At what share of Zn replaced by Cd does the density of Zn4SeS3 (Cm) come to 4.60 g/cm³, within a tolerance of 0.02 g/cm³? Calculations with optB88-vdW in CP2K 2026.2 are used to find out. For this question the available runs cover 0, 25, 50, 75 and 100 % only.

The opening run is made at 0 % and comes out at 4.28 g/cm³. The opening run sat at the end of the available range and fell short of the target. Only one direction is left to try, so 25 % follows, with a result of 4.44 g/cm³. A linear estimate from the last two results puts the target near 50 %, so the next run is at 50 %, the closest setting available, and gives 4.59 g/cm³. The value is close enough to the target of 4.60 g/cm³, which ends the search after three runs.